Screening crystals that contain iodine for a target elastic constant C33

Calculations with PBE in the unnamed code, done for one candidate at a time, are used to find which of 14 crystals that contain iodine has an elastic constant C33 of 47.58 GPa, within 3.00 GPa.

Known values of formation energy, from earlier calculations, are collected in the table below for all candidates.

```
candidate     structure  formation energy (eV/atom)
Na3LiI4            R-3m                      -1.350
K3SI                 R3                      -1.225
Ag3SI                R3                      -0.132
In2Ag2IBr2Cl       P4mm                      -0.523
Hf2Si2PI           P4mm                      -0.614
CaAg2IN          P4/mmm                      -0.214
Cs2HgPdI6        I4/mmm                      -0.918
Cs2RbI3          I4/mmm                      -1.651
Hf2Sn2PI           P4mm                      -0.280
LiI3O8              P-4                      -0.557
K3IBr2            P-3m1                      -1.751
CaZnPI              R3m                      -0.975
Li3SI                R3                      -1.282
Cs2RbGe3I9        P-3m1                      -0.939
```

Since earlier results for crystals that contain iodine show a higher elastic constant C33 mostly where the formation energy is higher, the candidates are chosen with this in mind.

The first candidate is LiI3O8, with an elastic constant C33 of 34.74 GPa. The next candidate, In2Ag2IBr2Cl, has a higher formation energy (-0.523 eV/atom), as the last result was too low. It gives 2.12 GPa. For In2Ag2IBr2Cl, the value moved the wrong way despite the formation energy, which shows that the formation energy does not decide everything. The search continues from here. Since the result is too low, the next candidate has a higher formation energy. Ag3SI, with -0.132 eV/atom, gives 50.27 GPa. This is the crystal that was looked for, and the search ends here.